This section searches for the biaxial strain in the (0001) plane that gives In2Ni3Au (P6/mmm) a density of 10.363 g/cm³, within 0.020 g/cm³, using TPSS in VASP 6.6.1. Calculations are available only at the following settings: -2.4, -1.6, -0.8 and 0 %.

At 0 %, the first calculation gives 10.025 g/cm³. So far the result is too low, and stretching a crystal usually lowers its density. The search therefore moves to -1.6 %, on the side that corrects this, and obtains 10.247 g/cm³. Fitting a straight line to the last two runs places the target at about -2.44 %. We take -2.4 %, the nearest available setting, which yields 10.364 g/cm³. The result is within the tolerance, which ends the search.

All runs described so far are summarized below, listed in the order they were performed.

| strain (%) | density (g/cm³) |
|---|---|
| 0 | 10.025 |
| -1.6 | 10.247 |
| -2.4 | 10.364 |